**Adjustment of the pressure to reach a chosen minimum direct gap for Ge3Te2Se (C2/m)**

This workflow searches for the pressure that brings the minimum direct gap of Ge3Te2Se (C2/m) to 0.375 eV (tolerance 0.009 eV). Each run is a BLYP calculation in VASP. Before these calculations, all structures had been relaxed with r2SCAN. The permitted settings are fixed at 0, 1, 2 and 3 GPa, and no other values can be requested.

We start at 1 GPa, which gives 0.315 eV. This is too low, and one run does not show which way to go, so a second run is made at 0 GPa. It gives 0.371 eV. The result is close enough to 0.375 eV, and the search stops here after two runs.